# Crystals of space group P3m1 that contain silver: screening by net spin moment per atom

The question here is which of the 10 crystals of space group P3m1 that contain silver comes to a net spin moment per atom of 0.998 μB, to within 0.030 μB. Calculations are done one candidate at a time, with PBEsol in GPAW 26.7.0. Previous calculations supply the volume per atom of each candidate, shown in the table that follows.

```
candidate     volume per atom (Å³)
Co7Ag2Sn3                     13.9
CoCuAgBi                      17.5
Co2Ag5Pd2Sn3                  16.5
Co5CuAg2                      12.3
Ni2AgRh                       13.0
Co4Ag5Sn3                     15.6
Co7Cu2Ag3                     12.3
Co2AgRh                       13.0
InCoAgPd3                     15.2
CoCuAgIr                      13.4
```

The choice was guided by earlier results for crystals of space group P3m1 that contain silver: where the volume per atom is larger, the net spin moment per atom is mostly smaller.

The search begins with Co2AgRh, whose net spin moment per atom comes out at 0.962 μB.

With the result too low, the next choice is Co5CuAg2, which has a smaller volume per atom (12.3 Å³). The calculation gives 1.007 μB.

As this is close enough to the target of 0.998 μB, no further crystals were examined.